Among 12 crystals of space group P4/mmm that contain platinum, we look for one with a shear modulus of 25.04 GPa, to within 3.00 GPa. Candidates are calculated one after another with PET-OMat-S in UPET. Earlier calculations give the mean nearest-neighbour distance for each candidate, as listed below.

<table>
<tr><th>candidate</th><th>mean nearest-neighbour distance (Å)</th></tr>
<tr><td>Ti2CuPt</td><td>2.6918</td></tr>
<tr><td>Fe3Pd2Pt</td><td>2.6851</td></tr>
<tr><td>Ta2PtW</td><td>2.8091</td></tr>
<tr><td>Ti2AgPt</td><td>2.7878</td></tr>
<tr><td>Mn2Ni5Pt</td><td>2.5270</td></tr>
<tr><td>Ti2AuPt</td><td>2.7981</td></tr>
<tr><td>Mn5Ni2Pt3</td><td>2.6194</td></tr>
<tr><td>Fe5Ni4Pt</td><td>2.5197</td></tr>
<tr><td>LaZnPt2</td><td>2.8582</td></tr>
<tr><td>Al5Ni2PtRu2</td><td>2.5432</td></tr>
<tr><td>Mn2Co5Pt</td><td>2.4710</td></tr>
<tr><td>La2ZnPt</td><td>3.1983</td></tr>
</table>

Earlier results for crystals of space group P4/mmm that contain platinum show that those with a larger mean nearest-neighbour distance mostly have a lower shear modulus. This guides the choice of the next candidate.

The search begins with Fe3Pd2Pt, which gives 79.74 GPa. Too high. Next is a crystal with a larger mean nearest-neighbour distance, namely LaZnPt2 (2.8582 Å), which gives 23.05 GPa. This is the crystal that was looked for. The search took two runs.